Goal: among 15 cadmium-doped crystals, find one whose maximum gap near the Fermi level is 5.0 eV within 0.2 eV. Calculations use r2SCAN in the unnamed code, one crystal at a time. Earlier calculations provide the following values of distance to the site's neighbours for the candidates.

| candidate | crystal structure | defect | mean distance to neighbours (Å) |
|---|---|---|---|
| YCuO2 | R-3m | Cd-doped, cell of 28 atoms | 2.1958 |
| La3Au3Bi4 | I-43d | Cd-doped, cell of 40 atoms | 3.1227 |
| YAlO3 | Pnma | Cd-doped, cell of 40 atoms | 2.1408 |
| MgInAg2F7 | Imma | Cd-doped, cell of 44 atoms | 2.2365 |
| SiO2 | P3_221 | Cd-doped, cell of 54 atoms | 2.0614 |
| Cs2YAgF6 | Fm-3m | Cd-doped, cell of 40 atoms | 2.4808 |
| Sc3GaO6 | R-3 | Cd-doped, cell of 40 atoms | 2.2185 |
| Y2O3 | P-3m1 | Cd-doped, cell of 45 atoms | 2.5302 |
| AlGaAg2S4 | I-4 | Cd-doped, cell of 40 atoms | 2.5105 |
| AlGa2SbAs2 | P3m1 | Cd-doped, cell of 24 atoms | 2.6403 |
| GaAl3N4 | Pm | Cd-doped, cell of 32 atoms | 2.1824 |
| ZnCu2GeTe4 | I-4 | Cd-doped, cell of 32 atoms | 2.7871 |
| Sc3In2N5 | R-3m | Cd-doped, cell of 30 atoms | 2.3959 |
| ZnO | zinc blende | Cd-doped, cell of 32 atoms | 2.1687 |
| Li2AlGaO4 | C222_1 | Cd-doped, cell of 32 atoms | 2.2639 |

Earlier results for cadmium-doped crystals show that a larger distance to the site's neighbours mostly goes with a smaller maximum gap near the Fermi level. This guides the choice. We calculate Cd-doped YCuO2 first and get 1.4 eV. Below target. Cd-doped SiO2 has a smaller distance to the site's neighbours, 2.0614 Å, and gives 5.1 eV. This crystal is the one we were looking for.